**Finding the pressure at which Mg2TiO4 (spinel) reaches a wanted band gap**

At which pressure does the band gap of Mg2TiO4 (spinel) reach 4.550 eV, within 0.010 eV? We answer this with LDA calculations in CP2K 2026.2. The geometries used here come from earlier relaxations with PBEsol. Runs can be performed at 0, 2.5, 5, 7.5 and 10 GPa, but not at any intermediate setting.

The first calculation, at 0 GPa, yields 4.440 eV.

Starting from an extreme setting, the first result came out too low. This leaves the settings on one side only, and the next run, with 5 GPa, yields 4.556 eV.

This lies within the tolerance, which completes the search.